For HfMoN2 (P-6m2), we want the pressure that gives a change in volume per atom of -2.4 % within 0.2 %. Calculations with MACE-MPA-0 in MACE 0.3.16 settle this. Keep in mind that runs can be done only at 3, 6, 9 and 12 GPa.

Our first run is at 9 GPa. It yields -2.9 %.

Too low so far, and with one point the direction is unknown. The run at 6 GPa gives -2.0 %. Between 6 GPa and 9 GPa the result crosses the target of -2.4 %, yet neither setting is close enough. The best we can offer is 6 GPa, which gives -2.0 %. Interpolating linearly between the two gives an estimate of about 7.3 GPa.